The question is which of 12 point defects in crystals that contain selenium has a change in volume per atom of 1.04 % within 0.10 %. To answer it, we calculate the change in volume per atom with r2SCAN+D3(BJ) in VASP 6.6.1, taking the candidates one by one. The table below gives the distance to the site's neighbours of every candidate, taken from earlier calculations.

```
candidate,crystal structure,defect,mean distance to neighbours (Å)
TaMoSeS3,P3m1,8.33% As,2.52
ZrSnSe4,P-3m1,"Bi-doped, cell of 24 atoms",2.83
ZrHfSe2S2,P-3m1,"Cl-doped, cell of 24 atoms",2.65
MoTeSe,R3m,"P-doped, cell of 48 atoms",2.41
WMoSe4,P-6m2,"Ta-doped, cell of 24 atoms",2.56
ZrHf4Se10,P-3m1,10% Sb,3.01
HfTiSe2S2,P2/m,"In-doped, cell of 24 atoms",2.66
GaIn3Te2Se2,P3m1,"Bi-doped, cell of 32 atoms",2.90
ZrSn2SeS5,P3m1,"Bi-doped, cell of 36 atoms",3.02
Ga2SeS,P-6m2,"P-doped, cell of 32 atoms",2.31
Zr2TiSe6,C2/m,"La-doped, cell of 27 atoms",2.91
SnSe2,CdI2 type,"Al-doped, cell of 27 atoms",2.60
```

Since earlier results for point defects in crystals that contain selenium mostly pair a larger distance to the site's neighbours with a larger change in volume per atom, we can use the distance to the site's neighbours to steer the search among these candidates. For the first candidate, Cl-doped ZrHfSe2S2, the change in volume per atom comes to −1.15 %. Since the value is too low, the search turns to a larger distance to the site's neighbours, choosing Bi-doped GaIn3Te2Se2 (2.90 Å). It gives −0.36 %. To raise the result, a candidate with a larger distance to the site's neighbours is selected: Bi-doped ZrSn2SeS5 (3.02 Å), giving 0.96 %. The calculation for Bi-doped ZrSn2SeS5 gives 0.96 %, which meets the target, so the search ends after three runs.